At what pressure does Mo (bcc) reach a mean nearest-neighbour distance of 2.7053 Å, to within 0.0007 Å? Calculations with MS2 in GPAW 26.7.0 can settle this. Only the following settings are available for the runs: 0, 1.5, 3 and 4.5 GPa.

A first calculation at 3 GPa comes out at 2.7096 Å.

The value so far is too high. Since pressure usually brings the atoms closer together, the next setting to try is 4.5 GPa, and that gives 2.7049 Å. The result is within the tolerance around the target, which ends the search after two runs.